Question: which of the 15 films that contain aluminium has a band gap of 1.44 eV, within 0.07 eV? I calculate the band gap with PBE in Quantum ESPRESSO 7.5, one candidate at a time. The mean nearest-neighbour distance of every candidate is known from earlier calculations. I list them here.

```
candidate         crystal structure                    film  mean nearest-neighbour distance (Å)
AlCu5(001)                     P2/m                   6.3 Å                                2.566
Al3As2P(010)                   Imm2                   6.0 Å                                2.416
NbAlRu2(110)                 P4/mmm                   8.8 Å                                2.604
Al2Cu(101)                   I4/mcm                   3.8 Å                                2.485
AlCu3(001)                     Pmmn                   9.0 Å                                2.556
AlP(10-10)                 wurtzite                  10.1 Å                                2.335
Al2InN3(110)                 Cmc2_1                   9.8 Å                                1.909
Al3Cu2(10-10)                 P-3m1                   7.2 Å                                2.486
Sc2AlN3(001)                 I4/mmm                   6.5 Å                                2.059
Al3Pt2(10-10)                 P-3m1                   3.7 Å                                2.482
Zr2HfAl3Ni3(010)               Amm2                  17.8 Å                                2.563
Sc2AlInN4(11-20)               P3m1                   8.7 Å                                1.994
Al2PN(100)                    P-4m2                   5.3 Å                                2.034
Al5As4P(11-20)                  R3m                   6.0 Å                                2.432
LaAlCu2O4(11-20)                  –  8 Å, Al at the surface                                1.928
```

My choice follows earlier results for films that contain aluminium, in which a larger mean nearest-neighbour distance mostly came with a smaller band gap. I begin with NbAlRu2(110) and get 0.00 eV. Below target, so I go to Sc2AlN3(001), with a smaller mean nearest-neighbour distance of 2.059 Å, and get 0.80 eV. Too low. I switch to a smaller mean nearest-neighbour distance, choosing Al2InN3(110) at 1.909 Å: 1.57 eV. A straight line through the last two results puts the target at a mean nearest-neighbour distance of about 1.934 Å. Of the candidates left, LaAlCu2O4(11-20) is nearest (1.928 Å), and it gives 2.11 eV. LaAlCu2O4(11-20) does not follow the guide: its result is further off. So mean nearest-neighbour distance is not the only thing that matters, and I continue. Since the value is too high, I pick Al2PN(100), whose mean nearest-neighbour distance is larger at 2.034 Å. Result: 0.23 eV. Drawing a straight line through the last two points, I expect the target near a mean nearest-neighbour distance of 1.966 Å. I take Sc2AlInN4(11-20) (1.994 Å) and get 1.41 eV. This crystal meets the target of 1.44 eV, and the search is over.